**Finding a crystal with a chosen Young's modulus among crystals of space group Pm-3m that contain nitrogen**

Using GFN1-xTB in tblite, we work through 9 crystals of space group Pm-3m that contain nitrogen, one at a time, in search of a Young's modulus of 430.1 GPa within 6.0 GPa.

The table below collects the mean nearest-neighbour distance of every candidate from earlier calculations.

| candidate | mean nearest-neighbour distance (Å) |
|---|---|
| ScGa3N4 | 2.1381 |
| Ti4CN3 | 2.1085 |
| V4CN3 | 2.0353 |
| TiIn3N4 | 2.2905 |
| B4PN3 | 1.9147 |
| Ti4C3N | 2.1301 |
| TiGa3N4 | 2.1515 |
| B4P3N | 2.1143 |
| V4C3N | 2.0529 |

Earlier results establish a rule that holds for crystals of space group Pm-3m that contain nitrogen: as the mean nearest-neighbour distance rises, the Young's modulus mostly falls. This rule steers the search.

The first candidate is B4P3N, and its Young's modulus comes out as 323.8 GPa. Since the result is too low, the next candidate has a smaller mean nearest-neighbour distance. We choose V4CN3 (2.0353 Å) and obtain 225.8 GPa. For V4CN3, the result departs from the target despite the rule of thumb. The mean nearest-neighbour distance alone does not determine the outcome. To bring the result up, we take a crystal with a smaller mean nearest-neighbour distance, namely B4PN3 at 1.9147 Å. Its result is 432.0 GPa. With this value within the tolerance, the search has found its crystal after three runs.